# Finding the pressure that gives VO (I4/mmm) a wanted maximum atomic spin moment

The aim is to find the pressure at which VO (I4/mmm) has a maximum atomic spin moment of 1.966 μB, to within 0.005 μB. Runs are made with RPBE in GPAW. These values rest on structures relaxed earlier with PBE. The calculations are limited to 0, 2, 4 and 8 GPa, and no other settings are possible.

At 0 GPa the result is 2.059 μB.

Next run: 4 GPa, which gives 2.009 μB. It was chosen because the first run used a setting at one end of the range and gave too high a value, so all remaining candidates lie on one side.

A straight line through the last two runs reaches the target at about 7.4 GPa. The nearest available setting is 8 GPa, which gives 1.966 μB.

That is close enough to the target 1.966 μB, and the search ends after three runs.